We look for the pressure that brings the density of TiSnN2 (R-3m) to 6.946 g/cm³ (tolerance 0.030 g/cm³), calculating with LDA in SIESTA 5.4.2. Settings available for runs: 0, 5, 10 and 15 GPa. Intermediate values are not covered.

Starting at 0 GPa, the result is 6.760 g/cm³.

The current result is too low, and pressure raises the density. The search therefore moves to 5 GPa and obtains 6.941 g/cm³.

This is within the tolerance, so the search ends.